This workflow searches 11 boron vacancies for a defect formation energy of 2.389 eV, accepting results within 0.100 eV. Each candidate is calculated in turn with PBEsol in the unnamed plane-wave code. For reference, the table below lists the outward shift of the neighbours of every candidate, taken from earlier calculations.

```
candidate  crystal structure                                                                defect  mean outward shift of neighbours (Å)
FeCoB                   Fmmm                                           B vacancy, cell of 35 atoms                                 −0.01
TiNbB4                P6/mmm                                           B vacancy, cell of 53 atoms                                  0.01
B4C                     R-3m                     B vacancy (next to 5 B and 1 C), cell of 59 atoms                                  0.07
WB4                     Immm  B vacancy, +1.5% biaxial strain in the (001) plane, cell of 39 atoms                                  0.10
FeNiB2                  Amm2                             B vacancy (site 1 of 2), cell of 23 atoms                                 −0.04
Ta3V3B4                 P2/m                             B vacancy (site 1 of 2), cell of 29 atoms                                  0.12
Lu2AlGaB8               Amm2                             B vacancy (site 1 of 5), cell of 23 atoms                                  0.09
FeNiB                   Ima2                                           B vacancy, cell of 23 atoms                                 −0.01
TaB                rock salt                                           B vacancy, cell of 31 atoms                                  0.05
NiB                     Cmcm                                           B vacancy, cell of 23 atoms                                 −0.03
TiB2                  P6/mmm                                           B vacancy, cell of 23 atoms                                  0.02
```

The choice of candidate is guided by earlier results for boron vacancies: in these, the outward shift of the neighbours and defect formation energy mostly rise together, so a larger outward shift of the neighbours points to a higher defect formation energy.

The calculation for the B vacancy in FeNiB2, the first candidate, yields a defect formation energy of 1.039 eV.

Since the value is too low, the B vacancy in TiNbB4 is tried next because of its larger outward shift of the neighbours of 0.01 Å. Its result is 1.556 eV.

Drawing a straight line through the two most recent results points to an outward shift of the neighbours near 0.09 Å. We therefore try the B vacancy in Lu2AlGaB8 (0.09 Å) and obtain 2.349 eV.

This is the crystal the search was looking for, so it ends here.